**Which of the crystals of space group C2/m that contain copper has the wanted bulk modulus?**

Task: among 16 crystals of space group C2/m that contain copper, find one with a bulk modulus of 183 GPa, within 5 GPa. Each candidate is calculated separately with PET-OMat-S in UPET. Earlier calculations give the formation energy of each candidate, listed in the table below.

```
candidate      formation energy (eV/atom)
Al3Ni2Cu3                          -0.291
Ni3Cu4                              0.021
TaCu                                0.245
CoCuAu2                             0.202
CuAu4                              -0.022
Cu3Ir                               0.084
Ni2Cu3                              0.016
Co2Cu4Ag                            0.183
Ni2Cu5                              0.010
Al5NiCu4                           -0.298
Al5Cu4Ag                           -0.170
InCuSe2                            -0.271
Al5Cu3Ag2                          -0.118
Sr2CaMgCu4As4                      -0.675
Al2CuAg2                           -0.070
Cu5Au2                             -0.006
```

In earlier results for crystals of space group C2/m that contain copper, crystals with a higher formation energy mostly show a higher bulk modulus. That is the rule used here to select candidates. We start with Ni2Cu3. Its bulk modulus comes out as 170 GPa. Too low. A higher formation energy is needed, so Cu3Ir (0.084 eV/atom) is next, giving 182 GPa. Since the result lies within the tolerance, the search is over and this crystal is the one sought.